**Finding the biaxial strain in the (0001) plane at which Mn2Co4GeSb (R-3m) reaches a set net spin moment per atom**

Question: at which biaxial strain in the (0001) plane does the net spin moment per atom of Mn2Co4GeSb (R-3m) reach 1.268 μB, within 0.006 μB? I answer it with LDA calculations in VASP 6.6.1. The settings available to me are -3, -2, -1 and 0 %, and no others.

The first setting I try is 0 %. Result: 1.293 μB.

My first run was at one end of the range of settings, and its value came out too high. That leaves only settings on one side, so I ran -2 % next. It gives 1.223 μB.

The linear estimate from the last two runs is about -0.7 %. Nearest setting available: -1 %. Result: 1.264 μB.

This is close enough to 1.268 μB, and the search ends.